Target: volume per atom of CdSnP2 (P3m1) equal to 25.35 Å³ ± 0.01 Å³, varying the strain along [11-20] under uniaxial stress. Method: PBEsol, run in VASP. The set of permitted settings is restricted to 0, +0.5, +1 and +1.5 %.

Run 1: at +0.5 %, result 25.38 Å³.

The current result is too high, and stretching a crystal usually gives it more volume. The search therefore moves to 0 %. Result: 25.35 Å³. The deviation from 25.35 Å³ is within the tolerance. The search is complete after two runs.